The task is to pick from 12 films that contain cobalt the one whose net spin moment per atom comes within 0.1 μB of 0.8 μB. Calculations with r2SCAN in the unnamed plane-wave code are run for one candidate at a time. The crystal structures used here had been relaxed beforehand with another method, PBEsol.

From earlier calculations we have the density of states near the Fermi level for each candidate. These values are shown below.

\begin{tabular}{lrrr}
\hline
candidate & crystal structure & film & DOS within 0.2 eV of the Fermi level (states/eV per atom) \\
\hline
TaCo2Cu(11-20) & P3m1 & 5.3 Å & 0.7 \\
In2CoNi(110) & P4/mmm & 4.4 Å & 0.6 \\
Co3Ru3Si3Ge2Sn(100) & – & 14 Å, Sn at the surface & 0.4 \\
ZrTiCoSi2(100) & I-4m2 & 5.6 Å & 0.5 \\
FeCo2(11-20) & P-6m2 & 4.9 Å & 0.9 \\
CoS2(001) & Pa-3 & 8.1 Å & 0.3 \\
Al2Co3Ag(001) & – & 12 Å, Ag at the surface & 0.7 \\
CoNiPd(11-20) & P3m1 & 3.9 Å & 0.9 \\
Co3Ru3Si3Ge2Pb(100) & – & 14 Å, Pb at the surface & 0.5 \\
Fe2Co3NiPt(100) & – & 10 Å, Pt at the surface & 0.8 \\
La2Co3(110) & Cmce & 6.4 Å & 0.9 \\
Co2Ni3Pd(100) & – & 8 Å, Co at the surface & 1.0 \\
\hline
\end{tabular}

Earlier results give a useful hint here. For films that contain cobalt, a higher density of states near the Fermi level mostly goes together with a larger net spin moment per atom, so we can use the density of states near the Fermi level of each candidate to guide the choice.

Beginning with Fe2Co3NiPt(100), we find 1.8 μB. This is too high, so we turn to a crystal with a lower density of states near the Fermi level: Co3Ru3Si3Ge2Sn(100), whose density of states near the Fermi level is 0.4 states/eV per atom. It gives 0.2 μB. From a linear estimate through the last two results, the target should lie at a density of states near the Fermi level near 0.6 states/eV per atom. Of the candidates still open, In2CoNi(110) at 0.6 states/eV per atom is nearest. It gives 0.5 μB. This is too low, so we turn to a crystal with a higher density of states near the Fermi level: TaCo2Cu(11-20), whose density of states near the Fermi level is 0.7 states/eV per atom. It gives 0.8 μB. This is the crystal we were looking for, and it took four runs to find it.